**Finding the biaxial strain in the (001) plane at which Ta3NbO10 (Pm) reaches a given density**

At which biaxial strain in the (001) plane does the density of Ta3NbO10 (Pm) reach 6.99 g/cm³, within 0.01 g/cm³? PBEsol calculations in VASP 6.6.1 answer this. Calculations are available only at the following settings: -3.6, -2.4, -1.2 and 0 %.

Starting at -1.2 %, the value comes out as 6.91 g/cm³. Because stretching a crystal usually lowers its density and the value so far is too low, -3.6 % is the setting to try next. It gives 7.09 g/cm³.

A linear estimate from the last two runs points to about -2.3 %. The closest setting available is -2.4 %, which gives 6.99 g/cm³. The value falls inside the tolerance around the target, 6.99 g/cm³, and the search ends.

The runs appear in the table below in the order in which they were carried out.

| strain (%) | density (g/cm³) |
|---|---|
| -1.2 | 6.91 |
| -3.6 | 7.09 |
| -2.4 | 6.99 |